For NiPd3Pt4Si8 (Pm), a volume per atom of 15.14 Å³ is wanted, within 0.04 Å³. The biaxial strain in the (001) plane that gives it is found from MACE-MPA-0 calculations in MACE 0.3.16. Only the settings 0, +1, +2 and +3 % are available for runs.

At 0 %, a first value of 14.69 Å³ is obtained. The present value is too low. The side to search is set by a known relation: stretching a crystal usually gives it more volume. Accordingly +1 % is used. It yields 14.85 Å³.

From a linear estimate, the target is expected near +2.8 %. So +3 % is used, as the closest setting. The result is 15.22 Å³. The target lies between the results at +1 % and +3 %. So +2 % is tried next, between them. It gives 15.03 Å³. The target of 15.14 Å³ is bracketed by +2 % and +3 %. These settings are neighbours, so nothing lies between them. Neither result is within the tolerance. +3 % gives the closest value, 15.22 Å³. The estimate from a straight line between the two is about +2.6 %.